The search concerns which of 10 crystals that contain titanium has a formation energy of -0.82 eV/atom to within 0.04 eV/atom. Candidates are evaluated one by one using PET-OMat-S in UPET. Earlier calculations provide the mean nearest-neighbour distance of every candidate, and these values are collected below.

| candidate | mean nearest-neighbour distance (Å) |
|---|---|
| TiVMoN3 (P3m1) | 2.096 |
| Ti5VC6 (C2/m) | 2.136 |
| Hf2TiCN2 (I4/mmm) | 2.211 |
| Ti2AlGa (P4/mmm) | 2.812 |
| Ti3Co2Pt2Si (Pm) | 2.409 |
| Ti3CdN (Pm-3m) | 2.267 |
| ZrTiCN (R3m) | 2.218 |
| TiPdPt2Si4 (Pm) | 2.482 |
| Ti3NbCo8 (P-4m2) | 2.480 |
| Ti2Nb3N5 (I4/mmm) | 2.154 |

Earlier results for crystals that contain titanium show that a larger mean nearest-neighbour distance mostly goes with a higher formation energy, and this trend is used to guide the choice of candidates.

Calculation of the first candidate, TiVMoN3, gives -1.00 eV/atom. The value falls short of the target, so a candidate with a larger mean nearest-neighbour distance is chosen. For Hf2TiCN2 (2.211 Å), -1.55 eV/atom is obtained. Against the rule of thumb, Hf2TiCN2 gives a value further from the target. The mean nearest-neighbour distance is therefore not the only relevant factor, and further candidates are examined. As the result is too low, TiPdPt2Si4 is calculated next, its mean nearest-neighbour distance of 2.482 Å being larger. It yields -0.57 eV/atom. The target is estimated at a mean nearest-neighbour distance of about 2.413 Å by a straight line through the last two points, and Ti3Co2Pt2Si, with 2.409 Å, is the closest remaining choice. It gives -0.62 eV/atom. The value exceeds the target, so a candidate with a smaller mean nearest-neighbour distance is chosen. For Ti3CdN (2.267 Å), -0.84 eV/atom is obtained. With this value, the target of -0.82 eV/atom is reached, and this crystal was taken as the answer after five runs.